Looking among films that contain gallium for a set ionisation energy

One at a time, 15 films that contain gallium are calculated with r2SCAN in VASP until one has an ionisation energy of 5.85 eV, within 0.04 eV.

The band gap of every candidate is already known from earlier calculations. The values are these.

```json
[
  {"candidate": "Al2GaSb2As(010)", "crystal structure": "Imm2", "film": "19.1 Å", "band gap (eV)": 0.77},
  {"candidate": "Ga3InAs2P2(010)", "crystal structure": "Cm", "film": "8.0 Å", "band gap (eV)": 1.44},
  {"candidate": "Ga2AsP(11-20)", "crystal structure": "R3m", "film": "3.9 Å", "band gap (eV)": 2.03},
  {"candidate": "AgGaS2(110)", "crystal structure": "I-42d", "film": "4.1 Å", "band gap (eV)": 2.91},
  {"candidate": "GaP(10-10)", "crystal structure": "wurtzite", "film": "13.3 Å", "band gap (eV)": 1.59},
  {"candidate": "GaSb(110)", "crystal structure": "zinc blende", "film": "13.0 Å", "band gap (eV)": 0.64},
  {"candidate": "AlGa2Sb2As(11-20)", "crystal structure": "P3m1", "film": "8.5 Å", "band gap (eV)": 1.04},
  {"candidate": "Al3GaP2N2(11-20)", "crystal structure": "P3m1", "film": "7.0 Å", "band gap (eV)": 1.82},
  {"candidate": "GaInSb2(11-20)", "crystal structure": "R3m", "film": "8.9 Å", "band gap (eV)": 0.87},
  {"candidate": "GaAgO2(11-20)", "crystal structure": "R-3m", "film": "6.0 Å", "band gap (eV)": 1.21},
  {"candidate": "Ga2In3P5(100)", "crystal structure": "C2", "film": "13.5 Å", "band gap (eV)": 1.43},
  {"candidate": "Ga5As4P(100)", "crystal structure": "Imm2", "film": "6.0 Å", "band gap (eV)": 0.55},
  {"candidate": "GaIn2Sb2As(010)", "crystal structure": "Imm2", "film": "6.6 Å", "band gap (eV)": 0.16},
  {"candidate": "GaInAsN(11-20)", "crystal structure": "P3m1", "film": "5.6 Å", "band gap (eV)": 0.72},
  {"candidate": "Al4GaAs5(010)", "crystal structure": "Cm", "film": "4.0 Å", "band gap (eV)": 2.24}
]
```

Earlier results suggest a rule for films that contain gallium. Those with a larger band gap mostly show a higher ionisation energy, and the next candidate is picked accordingly. The first candidate is Al3GaP2N2(11-20), with an ionisation energy of 5.53 eV. Since the value is too low, Al4GaAs5(010) is chosen for its larger band gap of 2.24 eV. Its result is 5.85 eV. This is the crystal in question, and the search ends.